I want to know at what strain along [010] under uniaxial stress the uniaxial stress of Fe4Co3Pt (Cmmm) comes to 0.56 GPa, within 0.10 GPa, and I determine this from PBE calculations run in VASP. Only the following settings can be run: -2, -1, +1 and +2 %.

A first calculation at -1 % yields -0.72 GPa. Status: the value is too low. From physics, more stretching needs more tensile stress. I therefore ran +1 % next, which returned 0.59 GPa.

That is within tolerance, so I stopped there. For exactly 0.56 GPa, interpolation between the runs gives roughly +0.95 %.